The question here is which of 10 zinc-doped crystals has a substitution energy of 0.8 eV, to within 0.1 eV. I calculated the substitution energy of the candidates one after another with PBEsol, using VASP 6.6.1. Table 1 lists the change in volume per atom of each candidate, taken from earlier calculations.

```
candidate,crystal structure,defect,change in volume (%)
NaZrAl4,Pm,"Zn-doped, cell of 24 atoms",-0.545
Sc2Al,P6_3/mmc,"Zn-doped, cell of 36 atoms",-0.282
Al2Ru,Fddd,"Zn-doped, cell of 24 atoms",-0.171
Cd3TeSeS,P3m1,"Zn-doped, cell of 36 atoms",-1.227
Al2CoNi,P4/mmm,"Zn-doped, cell of 32 atoms",1.601
InAg3,Cmmm,"Zn-doped, +0.5% biaxial strain in the (110) plane, cell of 32 atoms",-0.157
NaScO2,R-3m,"Zn-doped, +4.5% biaxial strain in the (0001) plane, cell of 28 atoms",0.317
LaAlSi,I4_1md,"Zn-doped, cell of 30 atoms",0.702
CdSiAs2,I-42d,"Zn-doped, cell of 32 atoms",-1.221
GaInAsP,R3m,"Zn-doped, cell of 28 atoms",-0.864
```

Within zinc-doped crystals, earlier calculations show that the substitution energy mostly rises together with the change in volume per atom, such that a larger change in volume per atom means a higher substitution energy. The search followed this trend. The first candidate was Zn-doped Al2CoNi, for which I obtained a substitution energy of 1.4 eV. This is too high, so I turned to a crystal with a smaller change in volume per atom: Zn-doped LaAlSi, whose change in volume per atom is 0.702 %. It gave 0.9 eV. This matches the target of 0.8 eV within the tolerance, so the search ended here after two runs.